We want to find the biaxial strain in the (100) plane at which FeC5O5 (C2/c) has a strain normal to the plane of 0.8 %, give or take 0.2 %. To get there, we run rVV10 in the unnamed code. The runs are limited to -2.4, -1.2, +1.2 and +2.4 %, with nothing in between.

At -2.4 %, the result is 1.6 %. The value so far is too high, and we know that a crystal that is stretched in a plane usually gets thinner across it. That points us to +1.2 %, which gives -0.8 %. The linear estimate from the last two runs puts the target at about -1.2 %. At -1.2 %, the nearest option, we get 0.7 %. That's within the tolerance of the target, so we can stop here.